This page tracks a search: what biaxial strain in the (11-20) plane brings the density of Al5Ga3As8 (P3m1) to 4.144 g/cm³, to within 0.010 g/cm³? The calculations use r2SCAN in VASP. We pick the answer from -2.4, -1.2, 0, +1.2 and +2.4 %, because those are the only settings we can run.

At 0 %, the first calculation yields 4.289 g/cm³. The current value is too high. Physics tells us that stretching a crystal usually lowers its density. On that basis we pick +1.2 % next and get 4.215 g/cm³. A straight line through the last two points meets the target at roughly +2.4 %. At +2.4 %, the nearest setting, we get 4.140 g/cm³. That is close enough to the target of 4.144 g/cm³, and the search ends.